Finding the pressure at which Ru4SiGe (P-6m2) reaches a given lattice parameter c

The task is to determine at which pressure the lattice parameter c of Ru4SiGe (P-6m2) comes to 5.222 Å within 0.002 Å. Each run is a PBEsol calculation in VASP. We are restricted to the settings 0, 2, 4 and 6 GPa, and no other runs can be performed.

Starting at 0 GPa, we find 5.247 Å. So far the value is too high. Since pressure usually shortens the lattice parameters, the next setting should lie on the side that corrects this, and we therefore try 2 GPa, which gives 5.232 Å. Drawing a straight line through the last two results, we expect the target near 3.3 GPa. We therefore run at 4 GPa, the closest setting available, and obtain 5.221 Å. The result is within the tolerance of the target, so we stop here, having made three runs.

All of the runs described above appear in the following table, kept in their original order.

| pressure (GPa) | c (Å) |
|---|---|
| 0 | 5.247 |
| 2 | 5.232 |
| 4 | 5.221 |